## Screening sheets that contain antimony for a target ionisation energy

We screen 11 sheets that contain antimony for an ionisation energy of 5.523 eV, within 0.090 eV, calculating one candidate after another with PBE0@PBE in GPAW 26.7.0. The underlying structures come from a prior relaxation with PBE+D3(BJ). Earlier calculations provide the band gaps below for the candidates.

```
candidate,form,band gap (eV)
CdSbSe3,single layer,2.30
Sb2S3,2 layers,2.42
Sb2Te3,2 layers,1.43
BiSb3Te4Se2,single layer,1.60
BiSbTe2S,single layer,1.77
BiSbBr6,single layer,4.01
BiSbTeSe2,"parallel, Se over Te",1.46
Bi3SbTe6,2 layers,1.27
AgSbBr4,single layer,3.45
Sb2Se3,"parallel, Se over Sb",0.98
BiSbI6,single layer,3.61
```

The choice is guided by earlier results for sheets that contain antimony: where the band gap is larger, the ionisation energy is mostly higher as well.

1. The search begins with BiSbBr6, at 7.650 eV.
2. Since the value exceeds the target, BiSb3Te4Se2 follows, with a smaller band gap (1.60 eV) and a result of 5.472 eV.

This is within tolerance of the target, 5.523 eV, so this crystal is the one sought. The search took two runs.